# Finding the biaxial strain in the (001) plane that gives Ta (bcc) a chosen density

At what biaxial strain in the (001) plane does the density of Ta (bcc) come to 16.593 g/cm³, within 0.010 g/cm³? I answered this with r2SCAN calculations in the unnamed plane-wave code. Only a fixed set of settings was available for the calculations, namely -1, -0.5, 0, +0.5 and +1 %, so the answer has to be one of these.

Starting at 0 % gives a value of 16.650 g/cm³.
It is known that stretching a crystal usually lowers its density. As the result up to this point was too high, this pointed towards +0.5 %, which gave 16.594 g/cm³.
This is close enough to 16.593 g/cm³ to meet the tolerance, and so the search ended.